Using PBEsol in CP2K, we searched for the share of S replaced by O at which the density of KYS2 (R-3m) came to 3.178 g/cm³, within 0.040 g/cm³. We were able to run the calculations at 0, 25, 50, 75 and 100 % and at no other settings.

At 75 %, the first calculation gave 3.776 g/cm³. The value was above the target. Since one run could not show the direction, a second run was made at 50 %, which gave 3.368 g/cm³.

The last step had gone in the right direction but not far enough, so the next run was at 25 %, further on. This gave 3.258 g/cm³. A linear estimate from the last two runs put the target at about 7 %. The closest setting available was 0 %, and the run there gave 3.158 g/cm³. Since this lay within the tolerance, no further runs were needed, and four runs had been made in total.

The runs were recorded in the table below in the same order as they were made.

| share replaced (%) | density (g/cm³) |
|---|---|
| 75 | 3.776 |
| 50 | 3.368 |
| 25 | 3.258 |
| 0 | 3.158 |